### Matching a desired ionisation energy within a set of films with (11-20) faces

This section shows how to search a set of 8 films with (11-20) faces for an ionisation energy of 5.092 eV, within 0.060 eV. The ionisation energy of each candidate is calculated in turn with PBEsol in Quantum ESPRESSO 7.5. Before we begin, it is helpful to see the mean nearest-neighbour distance of each candidate. The values in the table come from earlier calculations.

```
candidate,crystal structure,film,mean nearest-neighbour distance (Å)
BN(11-20),wurtzite,6.4 Å,1.4906
ScAlO3(11-20),R3c,5.1 Å,1.8809
Li2Ag2BrCl3(11-20),R3m,5.7 Å,2.4019
AlGaInP3(11-20),P3m1,4.0 Å,2.3258
AlBPN(11-20),P3m1,6.3 Å,1.6917
In4AsP2N(11-20),R3m,10.1 Å,2.3880
MgTiIn2N4(11-20),P-6m2,8.8 Å,2.0094
GaInSb2(11-20),P3m1,4.5 Å,2.6471
```

Among films with (11-20) faces, a larger mean nearest-neighbour distance has mostly gone together with a lower ionisation energy in earlier results. This helps us decide which candidate to try next.

Our starting candidate is ScAlO3(11-20), whose ionisation energy is found to be 6.482 eV. Because this is too high, the next run is for Li2Ag2BrCl3(11-20), a crystal with a larger mean nearest-neighbour distance (2.4019 Å). It yields 5.591 eV. This is too high, so we next choose a crystal with a larger mean nearest-neighbour distance: GaInSb2(11-20), whose mean nearest-neighbour distance is 2.6471 Å. It gives 5.069 eV. Since the value lies within the tolerance, this is the crystal we set out to find. In total the search required three runs.